Question: at what strain along [100] under uniaxial stress does the mean nearest-neighbour distance of HfMoP2 (Imm2) reach 2.505 Å, within 0.001 Å? I answered this with PBE calculations in GPAW. There are no runs outside -3.6, -2.4, -1.2 and 0 %, so intermediate settings cannot be checked.

A first run at 0 % yields 2.510 Å.

Current result: too high. Stretching a crystal usually moves its atoms apart, so the correction points one way, and -1.2 % is the next run. It gives 2.505 Å. Within tolerance. The answer is -1.2 %, with 2.505 Å (two runs in total).